# Finding the biaxial strain in the (001) plane that gives Zn3Al2Ge3N8 (Cmm2) the mean nearest-neighbour distance I want

The aim is to locate the biaxial strain in the (001) plane for which the mean nearest-neighbour distance of Zn3Al2Ge3N8 (Cmm2) comes to 1.869 Å within 0.001 Å, using PET-OMAD-S in UPET. The choice is restricted to 0, +0.75, +1.5 and +2.25 %, since those are the only settings at which runs can be made.

At 0 %, the first result is 1.857 Å. Because stretching a crystal usually moves its atoms apart, a result that is too low points toward +0.75 %. Running that setting gives 1.861 Å. Drawing a straight line through the two most recent points puts the target near +2.25 %, so the next run is at +2.25 %, the closest setting available, and it yields 1.869 Å. That is within the tolerance of the target, so the search stops here.

For reference, here are all the runs described above, in the order I made them:

```
strain (%)  mean nearest-neighbour distance (Å)
0                                         1.857
0.75                                      1.861
2.25                                      1.869
```